To find the biaxial strain in the (001) plane at which ScAl (CsCl type) has a strain normal to the plane of -1.652 % (within 0.400 %), I did a series of r2SCAN runs with VASP 6.6.1. The set-up only allows runs at -2.4, -1.2, +1.2 and +2.4 %, so I can't check any intermediate values.

At +2.4 %, the starting point, the result was -3.097 %. So far the value had come out too low. As a crystal that is stretched in a plane usually gets thinner across it, the sensible next step was +1.2 %, and that run gave -1.670 %. That falls within the tolerance, so no further runs were needed.